One candidate at a time, PBEsol calculations in VASP give the ionisation energy of 10 films with (10-10) faces until one reaches 6.23 eV, within 0.10 eV.

Candidates and their band gap, from earlier calculations:

| candidate | crystal structure | film | band gap (eV) |
|---|---|---|---|
| Zn2TeO(10-10) | – | 7 Å, O at the surface | 1.06 |
| ZnSe(10-10) | P6_3mc | 3.4 Å | 2.12 |
| Ga3SbAs2(10-10) | – | 10 Å, Sb at the surface | 0.20 |
| LaScO3(10-10) | P6_3/mmc | 12.9 Å | 2.92 |
| HfSiO4(10-10) | P6_3mc | 5.1 Å | 4.64 |
| CdTe(10-10) | P3_121 | 17.0 Å | 0.66 |
| Sc2GaInO6(10-10) | P-3m1 | 11.7 Å | 2.00 |
| YF3(10-10) | P-3m1 | 6.8 Å | 7.15 |
| HgS(10-10) | P3_221 | 11.9 Å | 1.53 |
| MgSe(10-10) | wurtzite | 3.7 Å | 3.13 |

For films with (10-10) faces, a larger band gap has mostly come with a higher ionisation energy in earlier results, and the choice uses this. A first run on Sc2GaInO6(10-10) returns an ionisation energy of 5.41 eV. Below target, so LaScO3(10-10) is chosen for its larger band gap of 2.92 eV. It yields 5.34 eV. Against the tendency, LaScO3(10-10) landed further from the target. Clearly band gap alone does not decide. To bring the value up, the next candidate has a larger band gap: HfSiO4(10-10) (4.64 eV). It returns 7.68 eV. Linear estimate from the last two results: a band gap near 3.57 eV. Of the remaining candidates, MgSe(10-10), at 3.13 eV, comes nearest. Result: 6.21 eV. With this result, the crystal sought is identified.